The question is which pressure brings the lattice parameter a of SiO2 (P4_12_12) to 4.6305 Å, within 0.0200 Å. It is answered with PBEsol in VASP 6.6.1. The data set covers 0, 4, 8 and 12 GPa and no other settings.

At 0 GPa, the first run gives 5.0469 Å. Because pressure usually shortens the lattice parameters, a value that is too high calls for a move to 4 GPa. The run with 4 GPa gives 4.7519 Å. The last step went the right way but not far enough. The next run is at 8 GPa, further on. It gives 4.6265 Å. The target is met within the tolerance. The search ends after three runs.